This search asks at which biaxial strain in the (001) plane Li2ZnSnSe4 (I-4) reaches a volume per atom of 25.51 Å³, within 0.03 Å³. VASP with PBE supplies the values. Only the settings -1, 0, +1 and +2 % are available for a run, and the search stays within them.

A first run at +1 % returns 25.70 Å³. At this point the value is too high. The next run uses 0 %, because stretching a crystal usually gives it more volume, and it gives 25.50 Å³. This meets the target of 25.51 Å³ within the tolerance, after two runs in total.